# Finding the shear strain between [001] and [110] that gives BAs (zinc blende) its target maximum zone-centre phonon frequency without LO shift

This memo tracks a search: for BAs (zinc blende), what shear strain between [001] and [110] brings the maximum zone-centre phonon frequency without LO shift to 689.66 cm⁻¹ within 0.70 cm⁻¹? Each run uses PET-OMat-S in UPET 0.3.1. We can run the calculations at 0, +1.12, +2.25 and +3.38 % and at no other settings.

Our first run is at 0 %. It comes out at 685.96 cm⁻¹. Too low at the very first setting, which was already at the edge of the range. So the search can only continue on one side, and +2.25 % is the next stop. It returns 694.64 cm⁻¹. The straight line through the two most recent runs hits the target around +1.0 %. At +1.12 %, the nearest available setting, we get 689.98 cm⁻¹. That is inside the tolerance, so the search stops here after three runs.